For Zn4CoO5 (Immm), we search for the share of Zn replaced by Mg that yields a bulk modulus of 148 GPa, allowing a deviation of 1 GPa. Each trial is a calculation with MACE-MPA-0 in MACE. Runs can be made at 0, 25, 50, 75 and 100 %, but not at values in between or beyond these.

The first run, at 0 %, gives 169 GPa. With the first setting at the end of the range giving a value that is too high, there is only one direction left in which to look. The search therefore continues with 25 %, which yields 161 GPa.

A straight line through the last two runs reaches the target at about 66 %. The nearest available setting is 75 %, and there the result is 151 GPa. Drawing a straight line through the two latest results, we expect the target near 90 %. We therefore run at 100 %, the closest setting available, and obtain 148 GPa. With this result inside the tolerance, the search stops, having taken four runs in total.